**On the share of Se replaced by O required for a given mean nearest-neighbour distance in CaSe (rock salt)**

At which share of Se replaced by O does the mean nearest-neighbour distance of CaSe (rock salt) reach 2.67 Å, within 0.03 Å? This was determined by MACE-MPA-0 calculations in MACE 0.3.16. Runs can be carried out at 0, 25, 50, 75 and 100 % and at no other settings.

A first calculation at 50 % gives a value of 2.75 Å.

The value is too high. To establish which way to move, a further run is made at 75 %, with the result 2.62 Å. Between the adjacent settings 50 % and 75 %, the results bracket the target of 2.67 Å, yet both lie outside the tolerance. The best available choice is therefore 75 %, which gives 2.62 Å. By linear interpolation, the target corresponds to about 65 %.